Which of 11 crystals of three elements had an effective electron mass of 0.795 mₑ, within 0.030 mₑ? To find out, we calculated the effective electron mass of one candidate at a time, using r2SCAN in GPAW 26.7.0. We began by looking up the band gap of each candidate, which earlier calculations had already provided. These values are collected here.

```
candidate,structure,band gap (eV)
LuYO3,P3m1,4.752
Zr3HfO8,Pmm2,4.700
ZrHfSe4,P2_1/m,0.942
ZnCdO2,P-4m2,0.341
NaGaSe2,I-42d,2.393
BaCu2Se2,I4/mmm,0.643
HfNiSi,half-Heusler,0.848
SrMg2N2,P-3m1,2.420
MgPbSe2,P6_3mc,1.513
ZnHgS2,R3m,0.825
CsCdCl3,cubic perovskite,2.457
```

From earlier results we knew that, for crystals of three elements, the effective electron mass mostly rose with the band gap. So when we needed a larger effective electron mass, we looked at candidates with a larger band gap.

1. The first candidate was MgPbSe2, and its effective electron mass came out as 0.751 mₑ.
2. Too low. We moved to a crystal with a larger band gap and chose NaGaSe2, at 2.393 eV. Its result was 0.243 mₑ.
3. Here the rule of thumb failed: the result for NaGaSe2 was further from the target than before. Other things besides the band gap played a part, so we went on. We were below the target. Following the rule of thumb, we tried LuYO3, whose band gap of 4.752 eV is larger. The result was 0.813 mₑ.

Since this matched the target of 0.795 mₑ closely enough, we had found the crystal we wanted.